The target is an ionisation energy of 5.49 eV, within 0.06 eV, among 10 sheets that contain iodine. We evaluate the candidates singly with r2SCAN+D3(BJ) in VASP. The following table collects the band gap of the candidates, taken from earlier calculations.

| candidate | form | band gap (eV) |
|---|---|---|
| CuI | 2 layers | 2.36 |
| NbI2O | 3 layers | 1.11 |
| PbI2 | parallel, I over I | 2.84 |
| SbAsI6 | single layer | 2.28 |
| LaI3 | single layer | 3.59 |
| LaIO | single layer | 3.95 |
| CdI2 | 4 layers | 2.77 |
| BiSbS2I2 | 2 layers | 1.94 |
| Mg4I5Br3 | single layer | 4.37 |
| Cd2I3Cl | 3 layers | 2.47 |

The search draws on earlier results for sheets that contain iodine, in which the ionisation energy is mostly higher where the band gap is larger. For LaI3, the first candidate, we obtain an ionisation energy of 7.15 eV. Too high. The next candidate, NbI2O, has a smaller band gap (1.11 eV) and yields 5.48 eV. The search therefore ends with this crystal after two runs.